Question: at which biaxial strain in the (001) plane does the volume per atom of Nb2AsP (Imm2) come to 16.65 Å³, within 0.02 Å³? I answer it with PBEsol calculations in CP2K 2026.2. I can only run the calculation at -2.25, -1.5, -0.75 and 0 %.

At −2.25 % the result is 16.29 Å³. So far the result is too low. I know that stretching a crystal usually gives it more volume. That points to −0.75 %, and there I got 16.52 Å³.

A linear estimate gives about +0.10 %. I take 0 %, the nearest setting, and get 16.64 Å³. This is close enough to 16.65 Å³. The search ends after three runs.

Below are all runs, in the order in which I ran them.

```
strain (%),volume per atom (Å³)
-2.25,16.29
-0.75,16.52
0,16.64
```